To find out which share of W replaced by Nb gives W2SeS3 (single layer) a lattice parameter b of 5.531 Å, within 0.010 Å, we carry out a series of PET-OMAD-S calculations in UPET. Calculations are available only at the following settings: 0, 25, 50, 75 and 100 %.

Starting at 25 %, the result is 5.568 Å.

This is too high, and from one run alone we cannot tell which way to go. A second run at 50 % gives 5.646 Å.

Since that step took us further from the target, we turn round and try 0 %. It yields 5.504 Å.

Between 0 % and 25 % the result passes through 5.531 Å, but no available setting lies close enough to it. The best we can offer is 0 %, which gives 5.504 Å. If the results change linearly between the two settings, the target would be met at about 11 %.